Task: pick out, from 9 crystals of three elements, one with a band gap of 1.102 eV (within 0.080 eV). The band gap comes from LDA runs in CP2K 2026.2, one crystal per run. Before these calculations, each crystal structure had been relaxed with PBE.

For each candidate we already have the mean atomic mass:

```
candidate  structure  mean atomic mass (u)
TiSiC2          P3m1                  25.0
Sc3InN4         Fmmm                  38.2
SiGe5N8         R-3m                  35.9
Zn3Cu3P4       P-43m                  51.1
Mn2BiCl        P-6m2                  88.6
AlGa3O6           R3                  33.2
MnZnTe2           Cm                  93.9
CdSiAs2          R3m                  72.6
MnAl2Ni       P4/mmm                  41.9
```

We use a rule from earlier results for crystals of three elements. A higher mean atomic mass usually comes with a smaller band gap. This guides the choice.

The first candidate is Mn2BiCl. Its band gap comes out at 0.178 eV. That is too low. So we pick a crystal with a lower mean atomic mass: CdSiAs2, whose mean atomic mass is 72.6 u. It gives 0.000 eV. CdSiAs2 does not follow the rule of thumb. Its result is further from the target. Other things besides the mean atomic mass matter, so we press on. A lower mean atomic mass should bring the value up. So we try MnAl2Ni, at 41.9 u. The result is 0.000 eV. This is below the target. Next comes TiSiC2, whose mean atomic mass is lower: 25.0 u. It gives 1.108 eV. The search ends here. This crystal is the one.